I looked for a crystal among 10 crystals that contain iridium with a net spin moment per atom of 1.31 μB, within 0.04 μB, calculating the net spin moment per atom for one candidate at a time with PBE in VASP. For reference, the candidates and their density of states near the Fermi level, known from earlier calculations, are:

```
candidate   structure  DOS within 0.2 eV of the Fermi level (states/eV per atom)
FeIrBi2O6        P4mm                                                        0.4
Co2Ir       CdI2 type                                                        1.3
FePt2Ir       Heusler                                                        1.3
CoIrBi2O6        P4mm                                                        0.7
NiCu2Ir          P3m1                                                        1.1
VIrSi           P-62m                                                        0.9
Co3Ir      Cu3Au type                                                        1.5
FeNi2Ir         P-3m1                                                        1.3
Co2Ir            C2/c                                                        1.3
NiCuIr           P3m1                                                        1.2
```

To choose among the candidates, I relied on earlier results for crystals that contain iridium: in these, the net spin moment per atom is mostly larger where the density of states near the Fermi level is higher. For the first candidate, NiCu2Ir, the calculation gives 0.19 μB. The value is below the target. Moving to a higher density of states near the Fermi level, I calculated Co3Ir, whose density of states near the Fermi level is 1.5 states/eV per atom, and found 1.33 μB. That is within the tolerance of the target, and I stopped the search at this crystal.